Which of 12 crystals of space group Pm-3m that contain nitrogen has a shear modulus of 86.71 GPa, within 6.00 GPa? The shear modulus is calculated with PBEsol in Quantum ESPRESSO, one candidate at a time.

The following values of formation energy for the candidates come from earlier calculations.

| candidate | formation energy (eV/atom) |
|---|---|
| Cr3InN | −0.1708 |
| MgHf3N4 | −1.8352 |
| Sc3HfN4 | −2.1455 |
| Y3TiN4 | −1.7260 |
| La3AlN | −0.8080 |
| Sc3TlN | −1.2060 |
| Mg3GaN | −0.4253 |
| Ti4C3N | −1.2166 |
| NbSi3N4 | −0.0424 |
| Sc3InN | −1.2507 |
| Co3PbN | 0.1324 |
| Ca3BiN | −1.1285 |

Earlier results for crystals of space group Pm-3m that contain nitrogen link formation energy and shear modulus: where the formation energy is higher, the shear modulus is mostly lower. This rule guides the search.

The first candidate is Y3TiN4, and its shear modulus comes out as 142.64 GPa. That lies above the target. Choosing a higher formation energy leads to Sc3TlN, at −1.2060 eV/atom, which gives 88.29 GPa. Its result matches the target of 86.71 GPa within the tolerance, and the search stops after two runs.